Determination of the biaxial strain in the (100) plane that gives LaYAl2O6 (I-42m) a specified band gap

For LaYAl2O6 (I-42m), the biaxial strain in the (100) plane is varied until the calculated band gap equals 3.46 eV within 0.02 eV. All runs use PBEsol in the unnamed code. Only the following settings can be evaluated: 0, +1, +2 and +3 %.

The search begins at 0 %, which gives 3.62 eV. The first run used the setting at one end of the available range, and its result was too high. Only settings on one side therefore remain, and the next run uses +1 %. It gives 3.52 eV.

The linear estimate based on the last two runs is approximately +1.6 %. The closest setting that can be used is +2 %, and it yields 3.41 eV. Although the results for +1 % and +2 % enclose the target of 3.46 eV, neither lies within the tolerance, and no setting between them is available. The closest result is 3.41 eV, obtained with +2 %. A linear estimate puts the required setting at about +1.5 %.